Runs with PET-MAD-S 1.6 in UPET are used to find the strain along [001] under uniaxial stress at which GeSn2Te2Se (Cm) reaches a mean nearest-neighbour distance of 2.8596 Å. A deviation of up to 0.0010 Å is accepted. Runs are possible only at -2.4, -1.6, -0.8 and 0 %.

First run: at 0 %, the value is 2.8733 Å.

The current value is too high. The next setting follows from physics, because stretching a crystal usually moves its atoms apart. We choose -1.6 %. It yields 2.8596 Å.

This result meets the target. The search stops after two runs.